**Searching crystals that contain nitrogen for a chosen band gap**

We have 12 crystals that contain nitrogen. We want one with a band gap of 1.487 eV, give or take 0.090 eV. Each candidate is calculated separately with RPBE in Quantum ESPRESSO 7.5. The crystal structures were relaxed before these calculations. This was done with another method, PBE. Each candidate has a known mean atomic mass. The following table lists them.

```json
[
  {"candidate": "Mg3Ga2N4 (C2/c)", "mean atomic mass (u)": 29.82},
  {"candidate": "ZrIn2S2N2 (P-6m2)", "mean atomic mass (u)": 59.00},
  {"candidate": "Al3InN4 (P3m1)", "mean atomic mass (u)": 31.47},
  {"candidate": "ZrTiN2 (Pmmn)", "mean atomic mass (u)": 41.78},
  {"candidate": "AlIn2N3 (I-4m2)", "mean atomic mass (u)": 49.77},
  {"candidate": "YScInN3 (Pmmm)", "mean atomic mass (u)": 48.45},
  {"candidate": "TaNbN2 (P-6m2)", "mean atomic mass (u)": 75.47},
  {"candidate": "Ga3AlN4 (Pm)", "mean atomic mass (u)": 36.52},
  {"candidate": "TiCrMoN3 (P3m1)", "mean atomic mass (u)": 39.64},
  {"candidate": "Hf2Ru5N7 (C2/m)", "mean atomic mass (u)": 68.60},
  {"candidate": "AlIn3N4 (P3m1)", "mean atomic mass (u)": 53.43},
  {"candidate": "Si5GeN8 (Pm)", "mean atomic mass (u)": 23.22}
]
```

For crystals that contain nitrogen, a higher mean atomic mass mostly goes with a smaller band gap. Earlier results show this. It helps us pick the next candidate. We start with TiCrMoN3. The calculation gives 0.000 eV. The target is higher than this. We move to a crystal with a lower mean atomic mass. That is Si5GeN8, at 23.22 u. The result is 4.042 eV. A linear estimate from the last two results places the target near a mean atomic mass of 33.60 u. The closest remaining candidate is Al3InN4, at 31.47 u, giving 1.453 eV. That is a match. The crystal meets the target of 1.487 eV, and the search ends after three runs.